For SrS (rock salt), the electron affinity should reach 2.54 eV, within 0.01 eV. The task is to find the thickness of a film with (001) faces at which this happens. Each run is an LDA calculation in Quantum ESPRESSO. The calculations can only be done at 8.9, 11.8, 14.8 and 17.7 Å.

The first calculation is at 17.7 Å. The result is 2.62 eV.

A value above the target at the end of the range leaves only one direction open. The run with 14.8 Å comes next and gives 2.59 eV.

The direction of the last step was correct. It was just too small. A run further on, at 11.8 Å, gives 2.54 eV.

The target of 2.54 eV is met within the tolerance. The search took three runs.

The next table summarizes the runs. Each row is one run, in the order it was made.

| thickness (Å) | electron affinity (eV) |
|---|---|
| 17.7 | 2.62 |
| 14.8 | 2.59 |
| 11.8 | 2.54 |